At which share of Te replaced by S does WTe2 (single layer) reach a lattice parameter b of 6.309 Å, within 0.030 Å? I worked this out with PET-OMat-S calculations in UPET. Runs are possible at 0, 25, 62.5, 87.5 and 100 % and at no setting in between.

The run at 87.5 % came first, with 5.820 Å. Since the value was too low and a single run gives no direction, I tried 62.5 % next and got 6.107 Å. Right direction, not far enough. Going on to 0 % gave 6.327 Å. With that, the target of 6.309 Å is met within the tolerance, and the search is done. Exactly 6.309 Å should lie at about 5.1 %, interpolating between the runs.